At which thickness of a film with (010) faces does the ionisation energy of Al2GaInSbAs3 (Cm) reach 5.132 eV, within 0.020 eV? Calculations with LDA in CP2K 2026.2 answer this. All structures used here had first been relaxed with r2SCAN. The choice is limited to 4.2, 6.2, 8.3 and 10.4 Å, since these are the only settings at which runs can be made.

The first run, at 10.4 Å, gives 5.100 eV. A result below the target from the first run, made at an extreme setting, leaves only one side of the range to explore. The search therefore moves to 8.3 Å, where the value is 5.141 eV. This result, 5.141 eV at 8.3 Å, lies within the tolerance, and the search ends after two runs.